### Matching a prescribed electron affinity within a set of films with (100) faces

Among 12 films with (100) faces, we search for one with an electron affinity of 3.94 eV within 0.10 eV. Candidates are computed one by one using HSE06@PBE in GPAW 26.7.0. Crystal structures were relaxed beforehand with PBEsol.

From earlier calculations, the band gap of every candidate is already known and is given in the following table.

| candidate | crystal structure | film | band gap (eV) |
|---|---|---|---|
| GaInN2(100) | Pmn2_1 | 5.0 Å | 1.636 |
| SiGeSn2O8(100) | Cmm2 | 9.6 Å | 2.554 |
| SiO2(100) | P4_32_12 | 7.5 Å | 7.608 |
| GaPO4(100) | I-4 | 9.9 Å | 5.142 |
| Sr2CN2Cl2(100) | C2/m | 9.5 Å | 4.458 |
| ZnO(100) | P4_2/mnm | 11.0 Å | 2.724 |
| Si5Ge(100) | I-4m2 | 3.9 Å, H-capped | 2.887 |
| NaInTeSe(100) | C2/m | 4.0 Å | 2.935 |
| MgCd2Se3(100) | I-4m2 | 8.6 Å | 2.568 |
| Pb6SeS5(100) | C2/m | 12.6 Å | 1.442 |
| HfSiO4(100) | Pmn2_1 | 6.0 Å | 5.815 |
| AlGa3O6(100) | – | 12 Å, Al at the surface | 4.331 |

Guided by earlier results for films with (100) faces, in which a larger band gap mostly accompanies a smaller electron affinity, the search picks candidates accordingly. The calculation for NaInTeSe(100) comes first and returns 3.33 eV. Next is SiGeSn2O8(100), whose band gap of 2.554 eV is smaller. Its result is 5.79 eV. Linear estimation from the latest pair suggests a band gap near 2.841 eV, so Si5Ge(100) (2.887 eV) is next, yielding 2.59 eV. A smaller band gap is needed, and MgCd2Se3(100) (2.568 eV) is calculated next, returning 3.90 eV. This crystal is the one sought, and the search ends after four runs.